Using AM05 in SIESTA 5.4.2, we search for the strain along [111] under uniaxial stress at which the uniaxial stress of TaAg3 (Cu3Au type) equals -2.6 GPa to within 0.5 GPa. We should keep in mind that runs are possible only at -3, -1.5, +1.5 and +3 %.

The first run, at +3 %, gives 4.7 GPa. To correct a value that is too high, we use the fact that more stretching needs more tensile stress. It points to +1.5 % as the next setting, for which we find 2.2 GPa. The straight line through the two most recent runs crosses the target at about -1.4 %. Taking the closest available setting, -1.5 %, we find -2.4 GPa. That falls within the tolerance, so no further runs are needed, and the search is complete after three runs.

The table below collects all of the runs just described, listed in the order in which they were carried out.

```
strain (%),uniaxial stress (GPa)
3,4.7
1.5,2.2
-1.5,-2.4
```